# Setting the density of Ga2AsN (P-4m2) through the share of Ga replaced by In

Search over share of Ga replaced by In for Ga2AsN (P-4m2), target density 5.997 g/cm³ within 0.020 g/cm³, using PBEsol in SIESTA. Runs are possible only at 0, 25, 50, 75 and 100 %.

The first setting, 75 %, gives 6.063 g/cm³. The value is above target. One run does not show which way to go, so 50 % is tried next, giving 5.990 g/cm³. The target of 5.997 g/cm³ is met within tolerance, so the search stops here. Interpolated between the runs, the setting for exactly 5.997 g/cm³ is about 52.4 %.